## Picking one of the crystals that contain silicon by its linear thermal expansion coefficient at 300 K

Here the question was which of 10 crystals that contain silicon reaches a linear thermal expansion coefficient at 300 K of 7.7 ×10⁻⁶/K, to within 0.3 ×10⁻⁶/K. The candidates were done one after another with PET-OMAD-S in UPET.

Here is the formation energy of each candidate, taken from earlier calculations:

| candidate | formation energy (eV/atom) |
|---|---|
| ZrPtSi (half-Heusler) | -1.062 |
| SiGe2C (P-4m2) | 0.455 |
| Sr2Si (Pnma) | -0.399 |
| VWSi4 (P4/mmm) | -0.494 |
| Si5Sn3 (P-43m) | 0.132 |
| ZrSi (Pnma) | -1.030 |
| SiGe (Pmma) | 0.010 |
| SiC (wurtzite) | -0.268 |
| TiSiSe (P4/nmm) | -0.969 |
| SiSn3C4 (P-43m) | 0.565 |

Among crystals that contain silicon, a higher formation energy has mostly gone with a smaller linear thermal expansion coefficient at 300 K in earlier results. I used that to guide the choice.

1. The first candidate is TiSiSe, and its linear thermal expansion coefficient at 300 K comes out at 10.2 ×10⁻⁶/K.
2. The value is too high. Going to a higher formation energy leads to VWSi4 at -0.494 eV/atom, which gives 7.7 ×10⁻⁶/K.

This crystal is the answer, since its result is within the tolerance of the target.